The task is to find which of 11 crystals that contain lutetium has a band gap of 3.6 eV, within 0.2 eV. The band gap is calculated for one candidate at a time with r2SCAN in VASP 6.6.1. The table below collects the volume per atom of all candidates, as obtained in earlier calculations.

| candidate | structure | volume per atom (Å³) |
|---|---|---|
| LaLuO3 | Pnma | 14.7 |
| LuYO3 | C2/m | 13.2 |
| LuBO3 | R-3c | 11.3 |
| LaLuBiAs | R3m | 29.5 |
| LaLuMgO4 | Aem2 | 12.8 |
| LaLuAl2O6 | P4/mmm | 10.3 |
| LuTaO4 | P-42_1m | 12.8 |
| Lu2Ga8Cu | P4/mmm | 17.6 |
| Lu2S3 | Pnma | 20.4 |
| Lu2MgO4 | I4/mmm | 11.5 |
| CsLuSe2 | R-3m | 31.4 |

In crystals that contain lutetium, the band gap is mostly smaller when the volume per atom is larger, as earlier results show. The search uses this trend to pick candidates.

The search starts with CsLuSe2, which gives 2.2 eV.

To raise the result, the search moves to a smaller volume per atom, choosing LaLuBiAs (29.5 Å³). Its result is 0.0 eV.

For LaLuBiAs, the result moved the wrong way. The volume per atom is therefore not the only factor, and the search continues. To raise the result, the search moves to a smaller volume per atom, choosing Lu2Ga8Cu (17.6 Å³). Its result is 0.0 eV.

Too low. The next candidate, LaLuAl2O6, has a smaller volume per atom of 10.3 Å³ and gives 3.7 eV.

The result is close enough to the target, and the search stops at this crystal.